I had 11 crystals of space group P3m1 and wanted one with a minimum optical phonon frequency of 56.51 cm⁻¹, give or take 5.00 cm⁻¹. Using LDA in VASP, I calculated the minimum optical phonon frequency for one candidate after another.

Earlier calculations already give the volume per atom of each candidate, and I have collected them in the table below.

| candidate | volume per atom (Å³) |
|---|---|
| ScInO3 | 11.3 |
| AlGaPN | 14.6 |
| Al6SbAs5 | 23.5 |
| MgPbSe2 | 30.6 |
| MgZnO2 | 11.5 |
| SiPbP2 | 25.2 |
| YScGaN3 | 11.3 |
| YScInN3 | 12.4 |
| Zn2SeS | 20.2 |
| YScAlN3 | 11.0 |
| Hg6TeSe3S2 | 27.9 |

To pick the next candidate, I leaned on a pattern seen in earlier results for crystals of space group P3m1: where the volume per atom is larger, the minimum optical phonon frequency is mostly lower.

The first candidate is AlGaPN, and its minimum optical phonon frequency comes out as 63.74 cm⁻¹. Since the value is too high, I chose Zn2SeS, with a volume per atom of 20.2 Å³, which is larger. The result is 59.48 cm⁻¹. That meets the target of 56.51 cm⁻¹, so this crystal is the one.